For ZnCdCu4Sn2S8 (P-42m), we look for the biaxial strain in the (001) plane that brings the in-plane stress to -0.438 GPa, allowing a tolerance of 0.070 GPa. Each run is a PET-MAD-S 1.6 calculation in UPET. We are restricted here to a fixed set of settings, namely -1, -0.5, +0.5 and +1 %.

We begin at +1 %, which gives 0.674 GPa.

The result is too high. Physics helps with the next choice here: more stretching needs more tensile stress. Following this, we move to -0.5 %, which gives -0.411 GPa.

The result is within the tolerance of the target value, so no further runs are needed. In total the search took two runs.